Task: find the share of N replaced by P that gives WN (WC type) a lattice parameter a of 2.8487 Å, within 0.0200 Å. The answer comes from PET-MAD-S 1.6 calculations done in UPET 0.3.1. A run can be set up at 0, 33.3, 66.7 and 100 %, but not at any other setting.

The search starts at 100 %. The result is 3.2437 Å. An end setting was tried first, and the value it gave lies above the target. The remaining candidates are therefore all on one side. 66.7 % is next and yields 3.1474 Å.

The direction was right, but the step was too short. Going further to 33.3 % gives 3.0429 Å. The change was in the right direction but too small. Continuing to 0 % gives 2.8491 Å. That meets the target within the tolerance, so the search finishes with four runs.